This search targets a density of 4.832 g/cm³ (within 0.010 g/cm³) for CaLi2ZrAs4 (P4mm) by varying the biaxial strain in the (110) plane. All runs use MACE-MPA-0 in MACE 0.3.16. The settings available to me were -0.75, 0, +0.75 and +1.5 %, and I have no results in between.

The initial run at −0.75 % gives a value of 4.863 g/cm³.

At this point my result was too high. It is known that stretching a crystal usually lowers its density, so the next setting I chose was 0 %, and it yielded 4.809 g/cm³.

No setting met the target. The target of 4.832 g/cm³ lies between the results for −0.75 % and 0 %, which are neighbouring settings, but neither result is within the tolerance. The closest is 0 %, with 4.809 g/cm³. A linear interpolation between the two suggests the target would be reached at about −0.32 %.